## Finding the biaxial strain in the (001) plane that sets the density of SnPbTeSe (P4/mmm)

Which biaxial strain in the (001) plane brings the density of SnPbTeSe (P4/mmm) to 7.815 g/cm³ within 0.040 g/cm³? Runs with PBEsol in VASP answer this. The available settings are -3, -1.5, 0, +1.5 and +3 %. No other settings can be run.

We start at -1.5 %. The result is 7.563 g/cm³.

The current value is too low, and stretching a crystal usually lowers its density. We therefore try -3 % and get 7.788 g/cm³. This lies within the tolerance of the target. The search took two runs.